Using SIESTA with optB88-vdW, we calculate the effective electron mass of 10 crystals of space group C2/m one at a time, until one reaches 0.50 mₑ within 0.07 mₑ.

Earlier calculations provide the minimum direct gap of every candidate, which we collect here.

| candidate | minimum direct gap (eV) |
|---|---|
| InCu7O4 | 0.780 |
| ZrO2 | 4.474 |
| PtSnS4 | 1.181 |
| Sr2ZrHfO6 | 3.825 |
| K2BrCl | 4.625 |
| Sr2HfTiO6 | 2.688 |
| HfO2 | 5.048 |
| AlIn2Cu3O6 | 1.105 |
| TiO2 | 2.926 |
| Sr2HfSnO6 | 3.581 |

For crystals of space group C2/m, earlier results suggest a simple trend: the minimum direct gap and the effective electron mass tend to rise together, so a larger minimum direct gap mostly means a larger effective electron mass. We let this trend guide the search.

The calculation for TiO2 comes first and gives 1.95 mₑ. This is too high, so we turn to a crystal with a smaller minimum direct gap: InCu7O4, whose minimum direct gap is 0.780 eV. It gives 0.27 mₑ. The last two results give a linear estimate. The target should lie at a minimum direct gap of about 1.074 eV. Among those left, AlIn2Cu3O6 is closest at 1.105 eV. It yields 0.45 mₑ. Since this falls within the tolerance, this crystal is the answer, found after three runs.